**Solution: choosing among crystals that contain vanadium by mean nearest-neighbour distance**

We look among 12 crystals that contain vanadium for one with a mean nearest-neighbour distance of 2.417 Å, within 0.020 Å. Each candidate is calculated separately with PBE+rVV10L in VASP 6.6.1.

The mean atomic mass is already known for every candidate and is listed below.

| candidate | mean atomic mass (u) |
|---|---|
| VWSi (half-Heusler) | 87.62 |
| TaVN2 (Pmm2) | 64.98 |
| VCoSi (half-Heusler) | 45.99 |
| NbV2WGe8 (Pmmm) | 79.97 |
| RbVF3 (cubic perovskite) | 38.68 |
| TaVMoP3 (P-6) | 70.13 |
| VWN2 (Pmm2) | 65.70 |
| NbVC2 (P4/mmm) | 41.97 |
| ZrV (CsCl type) | 71.08 |
| HfVSe4 (P4/mmm) | 90.89 |
| V3Ge4Sn (P-43m) | 70.26 |
| V3Si (Pm-3n) | 45.23 |

Earlier results for crystals that contain vanadium show that those with a higher mean atomic mass mostly have a larger mean nearest-neighbour distance. We use this to decide which candidate to try next.

1. The first calculation, for V3Ge4Sn, gives 2.483 Å.
2. That is too high, so the next candidate has a lower mean atomic mass: VWN2, with 65.70 u. It gives 2.123 Å.
3. Drawing a straight line through the last two results, we expect the target at a mean atomic mass of roughly 69.42 u. We take TaVMoP3 (70.13 u) and obtain 2.434 Å.

That makes it the crystal we set out to find.